The question is at which share of Ge replaced by Sn the mean nearest-neighbour distance of Ge (diamond) comes to 2.6821 Å to within 0.0200 Å. It is answered by calculations with PBE in the unnamed code. No setting other than 0, 25, 50, 87.5 and 100 % can be used in the runs.

Starting at 87.5 %, the calculation yields 2.7888 Å. Too high. To learn which direction lowers it, the next run is at 25 %, which gives 2.5672 Å. The last two runs, joined by a straight line, place the target at about 57 %. At 50 %, the nearest setting available, the result is 2.6917 Å. That lies within the tolerance, and no further runs are needed.